## Search over biaxial strain in the (001) plane for a target in-plane stress in NaLiH2 (P4/mmm)

At which biaxial strain in the (001) plane does the in-plane stress of NaLiH2 (P4/mmm) come to −1.49 GPa, within 0.10 GPa? The question was answered with PBEsol calculations carried out in GPAW 26.7.0. Runs are available at -2, -1, +1 and +2 % and at no other settings, which means the setting in question can only be one of these.

The first run, at +2 %, gives 1.30 GPa. It is known that more stretching needs more tensile stress. With the current value too high, this pointed the search toward +1 %, and the run there gave 0.70 GPa. A straight line through the last two runs reaches the target at about −2.6 %, so the nearest available setting, −2 %, is taken next and gives −1.54 GPa. The target of −1.49 GPa is reached at −2 %, which gives −1.54 GPa, after three runs.